Calculations with vdW-DF-cx in SIESTA 5.4.2 were run to find the strain along [11-20] under uniaxial stress that brings the transverse strain of GaIn3Sb2As2 (R3m) to -0.23 %, within 0.03 %. At present, runs can be set up at -1, -0.5, +0.5 and +1 % only.

At +0.5 %, the first run gives -0.15 %.

Because a crystal that is stretched in one direction usually shrinks across it, a value that is too high calls for a move toward +1 %. The run there gives -0.29 %. The search ends without a match. Between +0.5 % and +1 %, which are neighbours among the available settings, the target of -0.23 % is bracketed, yet both results miss the tolerance. The nearer one belongs to +1 % (-0.29 %), and linear interpolation puts the target at about +0.79 %.